The question is which of 15 crystals that contain tungsten has a mean nearest-neighbour distance of 2.2207 Å, within 0.0300 Å. The mean nearest-neighbour distance is calculated with PET-MAD-S 1.6 in UPET 0.3.1, one candidate at a time. Known values of mean atomic mass for the candidates are as follows.

```
candidate,mean atomic mass (u)
WS3 (P4/nmm),70.00
W2Se3O3 (Cmm2),81.57
Sr3WO6 (Fm-3m),54.27
Ba2SrWO6 (R-3),64.21
W3Mo (Ama2),161.87
W4C3 (Cmmm),110.20
AlWC2 (P3m1),58.71
RbWO3 (cubic perovskite),63.46
RhWS2O2 (Cmmm),63.81
Ta2NbW5 (I4/mmm),171.75
Nb2W3 (C2/m),147.47
TiRu2WO8 (P2/m),46.82
TiWPC (P-6m2),68.67
WMoB4 (R3m),53.84
W5Mo2 (I4/mmm),158.73
```

Within crystals that contain tungsten, those with a higher mean atomic mass have mostly shown a larger mean nearest-neighbour distance in earlier results, and the selection follows this rule.

1. The first candidate is Sr3WO6, with a mean nearest-neighbour distance of 2.1727 Å.
2. A value that is too low calls for a higher mean atomic mass, so RbWO3, whose mean atomic mass is 63.46 u, is calculated next, giving 2.1501 Å.
3. Contrary to the rule of thumb, RbWO3 takes the value further from the target, which shows that the mean atomic mass alone does not decide it. The search goes on. With the result below the target, the search moves to a higher mean atomic mass and takes WS3 (70.00 u), which gives 2.2147 Å.

This is the crystal that matches 2.2207 Å, found after three runs.